## Searching crystals that contain germanium for a chosen Fermi velocity

Here the question is which of 10 crystals that contain germanium reaches a Fermi velocity of 3.47 ×10⁵ m/s, within 0.20 ×10⁵ m/s. We answer it by calculating one candidate after another with TPSS in VASP. The crystal structures rest on a relaxation with r2SCAN, carried out before the present calculations. The table below lists the mean atomic mass of each candidate, which is already known.

```
candidate,mean atomic mass (u)
CuPd2Ge (Heusler),87.25
Au3Ge (Fm-3m),165.88
La2SiGe (Amm2),94.63
ZrTiSiGe (Pmmm),59.95
ZrHfSiGe (Pmmm),92.61
Ti2SiGe (Pmmm),49.11
PtGeO2 (R-3m),74.93
Ta2SiGe (Pmmm),115.65
Zr2SiGe (Pmmm),70.79
W2SiGe (Pmmm),117.10
```

Earlier results indicate that, within crystals that contain germanium, the Fermi velocity is mostly higher where the mean atomic mass is higher. This trend guides the selection.

The first candidate is Ta2SiGe, and its Fermi velocity is 7.62 ×10⁵ m/s. Too high, so we pick a crystal with a lower mean atomic mass. The choice is Zr2SiGe, at 70.79 u, which gives 4.22 ×10⁵ m/s. A straight line through the last two results puts the target at a mean atomic mass of about 60.89 u. Of the candidates left, ZrTiSiGe comes nearest with 59.95 u, and it gives 3.57 ×10⁵ m/s. This crystal is the one the search looks for, so the search ends.